For Cd4SeS3 (P-43m), the strain along [110] under uniaxial stress giving a transverse strain of 0.3 %, within 0.1 %, was sought. The runs used PBE in VASP 6.6.1. Runs were available for -2, -1, +1 and +2 %, and only for these.

The run at +1 % came first and yielded -0.4 %.

It is known that a crystal that is stretched in one direction usually shrinks across it. With the value too low, -1 % was chosen next and gave 0.3 %. This lay close enough to 0.3 %, and the search was ended after two runs.